Calculations with VASP at the PBEsol level were used to find the share of In replaced by Ga for which the mean nearest-neighbour distance of ScInN2 (P3m1) lies within 0.01 Å of 2.03 Å. I could run the calculations only at the following settings: 0, 33.3, 66.7 and 100 %.

The first run, at 100 %, gave 2.00 Å.

Since the first result, taken at the outermost setting, was too low, only one direction was left to explore. The next run used 33.3 % and returned 2.07 Å.

A straight line through the last two runs reaches the target at about 71 %. The nearest available setting is 66.7 %, and it gave 2.02 Å.

This is within the tolerance, so the search ended there after three runs.